Finding the pressure at which Sr2PtS2O2 (Imm2) reaches a target lattice parameter a

At what pressure is the lattice parameter a of Sr2PtS2O2 (Imm2) equal to 4.073 Å, within 0.007 Å? We answer with PET-OMat-S runs in UPET. The search is restricted to 0, 3, 6 and 9 GPa, since no other settings can be run.

At 0 GPa, the first run gives 4.125 Å.
The value is too high. We know that pressure usually shortens the lattice parameters, so 3 GPa is the setting to try, and it yields 4.072 Å.
The result meets the target 4.073 Å within the tolerance, so no further run is needed.
To hit 4.073 Å exactly, interpolation between the runs suggests about 2.94 GPa.